Goal: find which of 13 films with (11-20) faces that contain ruthenium has a surface energy of 2.43 J/m², within 0.09 J/m². Candidates are calculated one at a time with PBEsol in the unnamed plane-wave code.

Earlier calculations have already provided the mean nearest-neighbour distance of every candidate:

```json
[
  {"candidate": "Co3Ru4(11-20)", "crystal structure": "R-3m", "film": "6.5 Å", "mean nearest-neighbour distance (Å)": 2.449},
  {"candidate": "RuW(11-20)", "crystal structure": "R-3m", "film": "8.3 Å", "mean nearest-neighbour distance (Å)": 2.583},
  {"candidate": "V2Ru3Ge2(11-20)", "crystal structure": "R3m", "film": "8.3 Å", "mean nearest-neighbour distance (Å)": 2.435},
  {"candidate": "RuO3(11-20)", "crystal structure": "P6_322", "film": "11.8 Å", "mean nearest-neighbour distance (Å)": 1.822},
  {"candidate": "BaRu2O6(11-20)", "crystal structure": "P-31m", "film": "10.6 Å", "mean nearest-neighbour distance (Å)": 1.948},
  {"candidate": "RuMo(11-20)", "crystal structure": "WC type", "film": "6.8 Å", "mean nearest-neighbour distance (Å)": 2.578},
  {"candidate": "CaRu2O6(11-20)", "crystal structure": "P-31m", "film": "7.8 Å", "mean nearest-neighbour distance (Å)": 1.900},
  {"candidate": "Co2RhRu2(11-20)", "crystal structure": "R3m", "film": "7.8 Å", "mean nearest-neighbour distance (Å)": 2.447},
  {"candidate": "CoCu2Ru(11-20)", "crystal structure": "P3m1", "film": "7.7 Å", "mean nearest-neighbour distance (Å)": 2.424},
  {"candidate": "Co3Ni2Ru(11-20)", "crystal structure": "P3m1", "film": "3.8 Å", "mean nearest-neighbour distance (Å)": 2.323},
  {"candidate": "CoRu3Mo3(11-20)", "crystal structure": "R3m", "film": "5.4 Å", "mean nearest-neighbour distance (Å)": 2.512},
  {"candidate": "TiNbAl2Ru4(11-20)", "crystal structure": "R-3m", "film": "6.4 Å", "mean nearest-neighbour distance (Å)": 2.554},
  {"candidate": "TiTaAl2Ru4(11-20)", "crystal structure": "R-3m", "film": "10.7 Å", "mean nearest-neighbour distance (Å)": 2.562}
]
```

For films with (11-20) faces that contain ruthenium, earlier results link a larger mean nearest-neighbour distance mostly to a higher surface energy. The next candidate is chosen accordingly. The first candidate is TiNbAl2Ru4(11-20), with a surface energy of 2.73 J/m². The result is above the target, so the next candidate has a smaller mean nearest-neighbour distance. Co2RhRu2(11-20), at 2.447 Å, gives 2.92 J/m². Contrary to the rule of thumb, Co2RhRu2(11-20) moved the result away from the target. Mean nearest-neighbour distance alone does not decide it, and we go on. Since the value is too high, we pick CoCu2Ru(11-20), whose mean nearest-neighbour distance is smaller at 2.424 Å. The result is 2.46 J/m². With the target, 2.43 J/m², met, this is the crystal sought. The search ends after three runs.